## Searching among crystals that contain platinum for a target formation energy

The aim here is to identify, among 12 crystals that contain platinum, a crystal whose formation energy equals -2.62 eV/atom within 0.08 eV/atom. Candidates are calculated one after another with PBE+U in VASP. The candidates, together with their volumes per atom from earlier calculations, are listed below.

```
candidate            volume per atom (Å³)
GdAlPt (Pnma)                        20.3
CrCuPtF6 (P-31c)                     13.5
EuGa4Pt4 (P6_3/mmc)                  19.1
EuPt2B2 (C2/c)                       15.5
Gd2MgPt9 (R3m)                       18.4
Gd3Pt7B2 (R-3m)                      16.9
Ho2CoPtO6 (P2_1/c)                   11.7
Gd2Pt7SiP3 (I-4m2)                   17.2
Gd2MgPtO6 (P2_1/c)                   12.1
Cr2PtO4 (Imma)                       11.6
La3EuAl14Pt2 (Imm2)                  20.9
V2Cu2PtO7 (Imma)                     15.0
```

Previous results for crystals that contain platinum indicate that the formation energy is mostly higher where the volume per atom is larger. This relation informs the selection. The first candidate is Gd2MgPt9, for which the formation energy comes out as -0.78 eV/atom. This result is too high, so a crystal with a smaller volume per atom is taken next: Ho2CoPtO6, with a volume per atom of 11.7 Å³. It gives -2.61 eV/atom. The result matches the target of -2.62 eV/atom, so this crystal is the one sought.